Task: among 13 crystals of space group R3m that contain sulfur, find one with a volume per atom of 20.95 Å³, within 0.30 Å³. Each candidate is calculated in turn with r2SCAN in the unnamed code.

The table below gives the known mean atomic mass of each candidate.

| candidate | mean atomic mass (u) |
|---|---|
| MgHgS2 | 72.3 |
| TaCu3SeS3 | 68.3 |
| Cd5TeSeS3 | 86.5 |
| Cu3AgGe4P4S4 | 52.6 |
| Cd2SeS | 84.0 |
| Na3SbSe3S | 57.5 |
| Zn5Cd2S7 | 55.4 |
| Al3GaCd4As4S4 | 64.3 |
| CdZnS2 | 60.5 |
| Hg5TeSeS3 | 130.6 |
| Cd5Se2S3 | 81.6 |
| NbRe3Te4S4 | 107.5 |
| Zn5TeSeS3 | 63.0 |

Among crystals of space group R3m that contain sulfur, earlier results link mean atomic mass and volume per atom. A higher mean atomic mass mostly means a larger volume per atom. We pick candidates on that basis. NbRe3Te4S4 is calculated first. Its volume per atom is 22.45 Å³. This is too high, so we need a lower mean atomic mass. Cd5TeSeS3 has 86.5 u. Its result is 27.87 Å³. The rule of thumb did not hold for Cd5TeSeS3. Its result moved away from the target. The mean atomic mass is not all that counts. The search goes on. A crystal with a lower mean atomic mass is needed because the last value is too high. The choice falls on Cu3AgGe4P4S4 (mean atomic mass 52.6 u), which gives 19.42 Å³. A straight line through the last two results puts the target at a mean atomic mass of about 58.7 u. Of those left, Na3SbSe3S comes nearest, with 57.5 u. It gives 25.76 Å³. From the last two results, a straight line points to a mean atomic mass near 53.8 u. Zn5Cd2S7 is nearest among the rest, at 55.4 u. It gives 21.13 Å³. This is the crystal we were looking for.